My question here is which of 14 crystals of space group Cmcm reaches a mean nearest-neighbour distance of 1.59 Å, with a tolerance of 0.05 Å. I answered it by calculating candidates one after another with PBEsol in VASP 6.6.1.

For each candidate the mean atomic mass is already known. It is listed in the following table.

```json
[
  {"candidate": "PbSe", "mean atomic mass (u)": 143.09},
  {"candidate": "CaCo2O4", "mean atomic mass (u)": 31.71},
  {"candidate": "Li2SO4", "mean atomic mass (u)": 15.71},
  {"candidate": "WS3", "mean atomic mass (u)": 70.00},
  {"candidate": "AlW", "mean atomic mass (u)": 105.41},
  {"candidate": "CuSO4", "mean atomic mass (u)": 26.60},
  {"candidate": "TiAl2N3", "mean atomic mass (u)": 23.98},
  {"candidate": "NiO", "mean atomic mass (u)": 37.35},
  {"candidate": "Re3B", "mean atomic mass (u)": 142.36},
  {"candidate": "KCuO2", "mean atomic mass (u)": 33.66},
  {"candidate": "SrNbO3", "mean atomic mass (u)": 45.70},
  {"candidate": "TlCuO", "mean atomic mass (u)": 94.64},
  {"candidate": "RbAg2I3", "mean atomic mass (u)": 113.65},
  {"candidate": "VCrO4", "mean atomic mass (u)": 27.82}
]
```

Earlier results for crystals of space group Cmcm show that those with a higher mean atomic mass mostly have a larger mean nearest-neighbour distance. I use this to guide the choice of the next candidate.

The search starts with PbSe. Its mean nearest-neighbour distance is 3.07 Å. Since the value exceeds the target, the next candidate should have a lower mean atomic mass. I chose Li2SO4 (15.71 u) and obtained 1.63 Å. This crystal is the one sought, and two runs were enough to find it.